**Screening crystals that contain selenium by formation energy**

Which of 11 crystals that contain selenium has a formation energy of -0.56 eV/atom, within 0.05 eV/atom? To find out, I calculated the formation energy with SevenNet-l3i5+D3(BJ) in SevenNet for one candidate after another.

For reference, this table shows the volume per atom of each candidate from earlier calculations.

```
candidate      structure  volume per atom (Å³)
Mg2ZnHgSe4            Cm                25.997
LiGaSe2           Pna2_1                22.913
InBiTeSe2            R3m                27.754
Bi4Sb4Te10SeS         P1                31.493
Hf2Se3S            P-3m1                23.866
ZnCdTeSe             R3m                28.439
Bi4Te2Se3S            Pm                29.773
La2ScAlSe6        P4/mmm                24.526
Zn2Al2Se5          P-3m1                22.203
MgZnSe2              R3m                24.293
BiSb3Te4Se2           Cm                30.137
```

The choice of candidates follows earlier results for crystals that contain selenium: there, those whose volume per atom is larger mostly have a formation energy that is higher as well.

First I calculated MgZnSe2 and got -0.93 eV/atom. That is too low, so I moved to a crystal with a larger volume per atom: InBiTeSe2, at 27.754 Å³. It gave -0.37 eV/atom. A linear estimate from the last two results points to a volume per atom of about 26.580 Å³. Among those left, Mg2ZnHgSe4 with 25.997 Å³ comes closest, and its result was -0.79 eV/atom. After three runs, I stopped the search without a match. Judging from the results so far and the rule that guided the search, the wanted crystal should have a volume per atom between 25.997 Å³ and 27.754 Å³, but none of the untried candidates lies in that range. The closest result was that of InBiTeSe2, at -0.37 eV/atom.